At which pressure does Li2TaNbO6 (R3) reach a density of 5.942 g/cm³, within 0.020 g/cm³? We answer that by running PBE calculations in SIESTA. The runs are limited to 0, 2, 4, 6 and 8 GPa, with nothing in between.

We start at 0 GPa and get 5.843 g/cm³. The value so far is too low, and we know that pressure raises the density. That points us to 2 GPa, which gives 5.945 g/cm³.

This result meets the target within the tolerance, and with two runs made, we're finished. Interpolated between the runs, the setting for exactly 5.942 g/cm³ would be around 1.94 GPa.